I am looking for the strain along [0001] under uniaxial stress at which the volume per atom of NiSb (NiAs type) comes to 16.616 Å³ (within 0.010 Å³), using LDA in CP2K 2026.2. My runs are restricted to -2, -1, 0, +1 and +2 %.

My first calculation was at 0 %. The result is 16.568 Å³. The value so far was too low. Since stretching a crystal usually gives it more volume, I moved to +2 %, on the side this points to, and obtained 16.675 Å³. Drawing a straight line through the last two results, I estimate the target at roughly +0.9 %. I ran the closest available setting, +1 %, and got 16.620 Å³. That result, 16.620 Å³ at +1 %, is close enough to 16.616 Å³, and the search ends here after three runs.